Which biaxial strain in the (001) plane brings the volume per atom of Al2GaP3 (Cc) to 20.782 Å³? We accept anything within 0.070 Å³. To find out, we run PBEsol in VASP. There are runs at -1.5, 0, +1.5 and +3 %. Those are the only settings we can use.

We start at 0 %. The result is 20.351 Å³. The value came out too low. What we know is that stretching a crystal usually gives it more volume. So +1.5 % is the sensible next step. It gives 20.803 Å³. That result falls inside the tolerance. The search ends here, with two runs in total. For exactly 20.782 Å³, interpolation between the runs points to about +1.43 %.